In this example we had 14 crystals of two elements and wanted to find one with a band gap of 4.98 eV, within 0.20 eV. We calculated the band gap with PBEsol in PySCF, one candidate at a time. As a first step, done beforehand, the crystal structures had been relaxed with PBE. Before starting, we collected the known mean atomic mass of each candidate in a table.

```
candidate    structure  mean atomic mass (u)
HfSe2           P2_1/c                   112
InN        zinc blende                    64
Ge13Sn3           P3m1                    81
NaF          rock salt                    21
GeO2          P4_2/mnm                    35
SiO2          P4_2/mnm                    20
CuSn         NiAs type                    91
GeSn          wurtzite                    96
CdS             P6_3mc                    72
SiC           wurtzite                    20
SnO2            P3_221                    50
CdAg2             Immm                   109
SiGe          wurtzite                    50
RuSi         NiAs type                    65
```

Among crystals of two elements, a higher mean atomic mass had mostly gone together with a smaller band gap in earlier results. This pattern helped us decide which candidate to try.

The first candidate was GeO2, and its band gap came out as 1.03 eV. We were below the target. Following the rule of thumb, we tried SiO2, whose mean atomic mass of 20 u is lower. The result was 4.88 eV. This was the crystal we had been looking for, so the search stopped here.